A transverse speed of sound of 1.84 km/s, within 0.08 km/s, is sought among 12 crystals of three elements. The transverse speed of sound of each candidate is obtained separately from a SevenNet-0 calculation in SevenNet.

Values of the mean nearest-neighbour distance from earlier calculations are available for all candidates and are shown below.

| candidate | mean nearest-neighbour distance (Å) |
|---|---|
| Co3Ni4Cu (P2/m) | 2.4735 |
| Co3PtSi8 (Cmmm) | 2.3143 |
| Ce2AsO2 (I4/mmm) | 2.5174 |
| NbAl4C4 (P-3m1) | 2.0279 |
| Co3Cu3Sn2 (Pmm2) | 2.5768 |
| Hf2TiC3 (Immm) | 2.2596 |
| HfTiIr6 (Fm-3m) | 2.7754 |
| Al3CuPt (P3m1) | 2.4963 |
| V3CdN (Pm-3m) | 2.1591 |
| Al4BP5 (Cm) | 2.2314 |
| CoNiP2 (P-3m1) | 2.2800 |
| HfTaC2 (P-3m1) | 2.2934 |

Earlier results for crystals of three elements show that those with a larger mean nearest-neighbour distance mostly have a lower transverse speed of sound, and this guides the choice of candidates.

The calculation for NbAl4C4, the first candidate, yields a transverse speed of sound of 4.69 km/s. As the result is too high, the search moves to a larger mean nearest-neighbour distance and takes Co3Cu3Sn2 (2.5768 Å), which comes out at 1.81 km/s. This result lies within the tolerance, and the crystal is the one sought.